The volume per atom of 8 crystals of space group R-3m is calculated one by one with PBEsol in VASP until one comes to 26.8 Å³ within 0.5 Å³. Candidates listed with their known mean atomic mass:

```
candidate  mean atomic mass (u)
Ge2Sb2Te5                 114.1
SiGe3                      61.5
Ti2HC                      27.2
K2LiBr3                    54.1
MgS                        28.2
AgCl                       71.7
Ca2F                       33.1
Ca2BBrN2                   33.1
```

Among crystals of space group R-3m, a higher mean atomic mass has mostly gone with a larger volume per atom in earlier results. The choice of the next candidate relies on this, within crystals of space group R-3m only.

The search begins with Ca2BBrN2, whose volume per atom comes out at 18.1 Å³. Below target, so a higher mean atomic mass is needed. AgCl, at 71.7 u, gives 18.5 Å³. The result falls short of the target. Next is Ge2Sb2Te5, whose mean atomic mass is higher at 114.1 u, and it gives 29.5 Å³. No untried candidate has a mean atomic mass between 71.7 u and 114.1 u, the interval indicated by the search rule and the results obtained. The search stopped after three runs. Closest value: 29.5 Å³, for Ge2Sb2Te5.